Which strain along [001] under uniaxial stress gives GaAlN2 (P-4m2) the band gap we want

The question here is at which strain along [001] under uniaxial stress the band gap of GaAlN2 (P-4m2) reaches 2.53 eV, within 0.01 eV. We answer it with WC calculations in PySCF 2.15.1. The crystal structures had been relaxed with PBE before these calculations. Runs can only be done at the following settings: -3, -1.5, 0, +1.5 and +3 %.

The first run, at -1.5 %, gives 2.65 eV. The value is too high, but one run does not show the direction. We try +1.5 % next and get 2.53 eV. That lands within the tolerance, so we are done after two runs.